We search 11 crystals of four elements for an effective hole mass of 0.928 mₑ, allowing 0.050 mₑ. The effective hole mass of each candidate is computed separately with r2SCAN+D4 in VASP. Earlier calculations give the band gap of each candidate:

| candidate | structure | band gap (eV) |
|---|---|---|
| Zn3Bi2S2Cl8 | C2/m | 3.0 |
| Al5GaAs5P | Cm | 1.7 |
| Bi4SeS3Cl4 | Pm | 2.1 |
| Al2GaAs2P | Imm2 | 1.8 |
| Bi2SeSCl2 | Pmc2_1 | 2.1 |
| Mg3Bi2S2Cl8 | C2/m | 2.3 |
| Al4TeSeS2 | P3m1 | 0.8 |
| Sb2TeSeS | Pm | 0.6 |
| Hg3Bi2S2Cl8 | C2/m | 3.4 |
| AlGa3SbAs3 | Amm2 | 0.7 |
| InSb2BrO4 | P4/mmm | 1.2 |

In earlier results for crystals of four elements, the band gap and the effective hole mass mostly rose together, with a larger band gap matching a larger effective hole mass. This informs which candidate comes next.

First, Al4TeSeS2: the result is 0.312 mₑ. Since the value is below the target, we turn to Al5GaAs5P, with a larger band gap of 1.7 eV. It returns 0.259 mₑ. Contrary to the rule of thumb, the result for Al5GaAs5P is further from the target. So the band gap does not fully determine the outcome. The search goes on. Since the value is below the target, we turn to Mg3Bi2S2Cl8, with a larger band gap of 2.3 eV. It returns 2.541 mₑ. The straight line through the last two results reaches the target at a band gap of about 1.9 eV. Next is Al2GaAs2P, whose band gap of 1.8 eV is nearest, and the result is 0.260 mₑ. Too low. The next choice is Bi4SeS3Cl4, whose band gap of 2.1 eV is larger, and its result is 0.950 mₑ. This crystal falls within the tolerance and is therefore the match. The search took five runs.